Tuning the lattice parameter a of ZrNbPb2O6 (P4/mmm) by varying the pressure

Here it is shown how the pressure can be found at which the lattice parameter a of ZrNbPb2O6 (P4/mmm) equals 4.00 Å to within 0.01 Å. Each run is a calculation with PBEsol in VASP 6.6.1. Runs are restricted to a fixed set of settings, namely 0, 5, 10 and 20 GPa.

The first run is made at 0 GPa, and a value of 4.09 Å is obtained.
A value that is too high has been obtained. As pressure usually shortens the lattice parameters, the next run is made at 5 GPa. This run yields 4.06 Å.
The last step went in the right direction but not far enough. The next run is therefore made further on, at 10 GPa, and gives 4.02 Å.
Since the last step was in the right direction but too short, the next run is made at 20 GPa, further along. It gives 3.97 Å.
For the target of 4.00 Å, the two neighbouring settings 10 GPa and 20 GPa bracket the value, but each misses it by more than the tolerance. The closest result is therefore taken: 4.02 Å, obtained with 10 GPa. A linear estimate places the target at about 14.0 GPa.